This entry documents a search for the share of Ta replaced by Pt at which TaS2 (single layer) attains a film height of 2.410 Å (tolerance 0.030 Å), using PET-OMAD-S in UPET 0.3.1. Calculations are available only at the following settings: 0, 25, 50, 75 and 100 %.

Starting at 75 %, the value obtained is 2.714 Å. Being too high, the result calls for a second run. With no direction known from one run, 50 % is chosen, giving 2.927 Å. As the previous step increased the distance from the target, the next run is at 100 %, on the opposite side. It yields 2.426 Å. With this result the target of 2.410 Å is met within the tolerance, and the search ends.

A complete list of the runs described above follows, arranged in the order of execution.

| share replaced (%) | height (Å) |
|---|---|
| 75 | 2.714 |
| 50 | 2.927 |
| 100 | 2.426 |